# Finding the strain along [110] under uniaxial stress at which Ni3Pt (Cu3Au type) reaches a target density

At which strain along [110] under uniaxial stress does the density of Ni3Pt (Cu3Au type) reach 12.957 g/cm³, within 0.010 g/cm³? Runs with MEAM in LAMMPS 22 Jul 2025 answer this. Runs are restricted to -1.5, 0, +1.5 and +3 %, and the search is confined to these settings.

First, 0 %: the run gives 12.886 g/cm³. It is known that stretching a crystal usually lowers its density. Because the current value is too low, the next run used -1.5 % and obtained 12.964 g/cm³. Since the result is within the tolerance, the search ends.